**Which of the crystals that contain indium has the wanted band gap?**

The task is to find, among 9 crystals that contain indium, a crystal whose band gap is 0.34 eV, to within 0.06 eV. Each candidate is calculated in turn with PBE+D3 in SIESTA. The crystal structures were relaxed beforehand with PBEsol, a different method from the one used for these values.

Each candidate's mean atomic mass is known in advance. The values are as follows.

```
candidate         mean atomic mass (u)
Al3InSb2As2 (C2)                 73.64
Ga2InSb2P (Imm2)                 88.13
Ga4InN5 (R-3m)                   46.37
GaInO3 (Cm)                      46.51
In8AsP7 (Cm)                     75.64
In5Sb2P3 (I-4m2)                 91.05
Ga5InP6 (Cm)                     54.11
AlInO3 (Cm)                      37.96
Al3In2As2P3 (Cm)                 55.34
```

In earlier results for crystals that contain indium, the mean atomic mass and the band gap have mostly moved in opposite directions, so that a higher mean atomic mass usually means a smaller band gap. We follow this pattern when choosing the next candidate.

1. For the first candidate, In5Sb2P3, the band gap is 0.00 eV.
2. Below the target: a lower mean atomic mass is needed, and Ga2InSb2P, at 88.13 u, gives 0.00 eV.
3. That is too low, so the next candidate should have a lower mean atomic mass: In8AsP7, at 75.64 u. It gives 0.61 eV.

After three runs, it is worth taking stock. The rule behind the search, together with the values computed so far, places the wanted mean atomic mass between 75.64 u and 88.13 u. None of the candidates left to try has a value in that interval, so the search stops at this point. Of the crystals computed, In8AsP7 came closest, at 0.61 eV.